This section seeks the biaxial strain in the (001) plane that brings the maximum atomic spin moment of Zr2VWO8 (Cmmm) to 1.654 μB, within 0.005 μB. The calculations are done with PBEsol in the unnamed code. Only the settings -1.5, -1, -0.5 and 0 % were available for the runs.

First, 0 % is tried, giving 1.682 μB. A value that is too high at an end of the range leaves just one direction to go. So the search moves to −1 %. This run gives 1.621 μB.

Linear estimation from the last two runs gives about −0.46 %. Of the available settings, −0.5 % lies nearest, and it yields 1.654 μB. Here the tolerance is met, and the search stops after three runs in total.